### The share of Ge replaced by Sn that gives GeSb (NiAs type) a chosen lattice parameter c

Calculations with PBE, run in CP2K, were used to find the share of Ge replaced by Sn that brings the lattice parameter c of GeSb (NiAs type) to 7.54 Å, allowing a deviation of 0.02 Å. Calculations for this entry are available only at 0, 25, 50, 75 and 100 %.

At 100 %, the starting point, the calculation yields 7.64 Å.

Too high at the extreme setting, so the next run moves inward. At 50 % the result is 7.45 Å.

A linear estimate from the last two results puts the target near 74 %, so the next run is at 75 %, the closest setting available, and gives 7.53 Å.

At 75 % the calculation gives 7.53 Å, which is close enough to 7.54 Å. In all, three runs were needed.